Which biaxial strain in the (110) plane brings the mean nearest-neighbour distance of ZnCuS2 (P-4m2) to 2.2912 Å within 0.0007 Å? Runs with SevenNet-l3i5 in SevenNet answer this. The available settings are -1, 0, +1 and +2 %. No other settings can be run.

The first run, at 0 %, gives 2.2898 Å. So far the result is too low. We know that stretching a crystal usually moves its atoms apart. This points to +2 %, which gives 2.2974 Å.

The results at 0 % and +2 % bracket the target. The run at +1 %, in between, gives 2.2935 Å. The search ends without a match. The target of 2.2912 Å falls between the results for 0 % and +1 %, but both miss the tolerance. 0 % comes closest, at 2.2898 Å. Linear interpolation gives about +0.4 % for the target.

The table below lists all runs in the order they were made.

| strain (%) | mean nearest-neighbour distance (Å) |
|---|---|
| 0 | 2.2898 |
| 2 | 2.2974 |
| 1 | 2.2935 |